The elastic constant C11 of 10 crystals of four elements is computed candidate by candidate at the PBEsol level in Quantum ESPRESSO until a value of 221.01 GPa within 20.00 GPa is obtained. Earlier calculations provide the volume per atom of every candidate, and these values are collected below.

\begin{tabular}{lrr}
\hline
candidate & structure & volume per atom (Å³) \\
\hline
Hf2NbCN2 & I4mm & 11.35 \\
Mg2ZrTiO6 & P4/mmm & 12.26 \\
Zn2BeSeS2 & P3m1 & 18.50 \\
HfNiRuSi2 & I-4m2 & 14.12 \\
Zr2TiNbN4 & P4/mmm & 10.90 \\
Al2BSb2As & I-4m2 & 23.12 \\
CaAlSiH & P3m1 & 16.72 \\
AlGa2SbAs2 & I-4m2 & 24.59 \\
Na2SnAs2S6 & P-3 & 22.32 \\
CsRbBr2O6 & R3m & 18.80 \\
\hline
\end{tabular}

In previous results for crystals of four elements, the volume per atom and the elastic constant C11 tend to move in opposite directions, so a larger volume per atom is taken to indicate a lower elastic constant C11 when candidates are selected.

A value of 76.65 GPa is obtained for Na2SnAs2S6, the first candidate. A smaller volume per atom is sought next because the value is too low, and Zn2BeSeS2, with a volume per atom of 18.50 Å³, gives 128.64 GPa. A straight line through the last two results places the target at a volume per atom of about 11.71 Å³. Of the remaining candidates, Hf2NbCN2 (11.35 Å³) lies closest and gives 513.28 GPa. From a straight line through the two most recent results, a volume per atom of about 16.78 Å³ is expected to meet the target. CaAlSiH (16.72 Å³) comes closest among those left and gives 157.66 GPa. Linear estimation based on the last two results indicates a volume per atom of roughly 15.76 Å³. The candidate nearest to this, HfNiRuSi2 at 14.12 Å³, results in 296.29 GPa. The wanted crystal could not be located among the candidates examined. It is inferred from the results and the governing rule that its volume per atom lies between 14.12 Å³ and 16.72 Å³, a range in which no untried candidate is found. Across the five runs performed, the closest value, 157.66 GPa, was computed for CaAlSiH.